The number of layers at which MoS2 (P6_3/mmc) reaches the target electron affinity

The aim is to find the number of layers at which MoS2 (P6_3/mmc) has an electron affinity of 4.293 eV, to within 0.020 eV. Each run uses LDA in VASP 6.6.1. Calculations are available only at 1, 2, 3 and 4 layers.

The first run, at 4 layers, gives 4.586 eV. A value too high at the extreme setting leaves settings on one side only. Of these, 3 layers comes next. Its result is 4.541 eV. The value moved toward the target without reaching it, so the search continues to 1 layer. There the result is 4.284 eV. The target was 4.293 eV. This result is within the tolerance, so no further run is needed.